Determination of the biaxial strain in the (100) plane that yields a target strain normal to the plane in ZrGeO4 (I4_1/a)

For ZrGeO4 (I4_1/a), the biaxial strain in the (100) plane is sought that yields a strain normal to the plane of -0.666 %, with a tolerance of 0.100 %. Answers are obtained from PET-OMAD-S calculations carried out with UPET. The available runs are restricted to settings of -1.6, -0.8, +0.8 and +1.6 %.

We begin at +1.6 %, which gives -1.259 %. The value obtained so far is too low. Since a crystal that is stretched in a plane usually gets thinner across it, the next run used +0.8 %, which gave -0.631 %. With this result inside the tolerance, the search is complete after two runs in total. Between the runs, a value of exactly -0.666 % is expected near +0.845 %.